Identification of a crystal with a specified work function among films with (111) faces

This search concerns 10 films with (111) faces, of which one with a work function within 0.1 eV of 3.8 eV is to be found. Each candidate is evaluated separately in the unnamed plane-wave code with PBE. Earlier calculations provide the mean nearest-neighbour distance for every candidate, as shown below.

```
candidate       crystal structure                     film  mean nearest-neighbour distance (Å)
In(111)                         –   9 Å, In at the surface                                 3.24
MnPt3(111)             Cu3Au type                   11.3 Å                                 2.75
In3Sn(111)                      –   9 Å, Sn at the surface                                 3.13
Mn3Ga2Fe3(111)                  –   8 Å, Mn at the surface                                 2.57
CoSi2(111)               fluorite                    6.2 Å                                 2.30
PdSe2(111)                   Pa-3                    3.7 Å                                 2.43
W(111)                        bcc                   10.1 Å                                 2.61
Tl2WCl6(111)                Fm-3m                    5.8 Å                                 2.57
FeNi6Pt(111)                    –   8 Å, Fe at the surface                                 2.50
Ta(111)                         –  10 Å, Ta at the surface                                 2.75
```

Earlier results for films with (111) faces show that those with a larger mean nearest-neighbour distance mostly have a smaller work function. This is used to guide the choice of candidates.

The search begins with CoSi2(111), giving 5.1 eV. To bring the value down, the search moved to a larger mean nearest-neighbour distance: In3Sn(111), with 3.13 Å, gave 4.2 eV. Since the value was above the target, In(111) was tried next, with a larger mean nearest-neighbour distance of 3.24 Å. The result was 3.8 eV. The target of 3.8 eV is thereby met within the tolerance, and this crystal is identified as the one sought.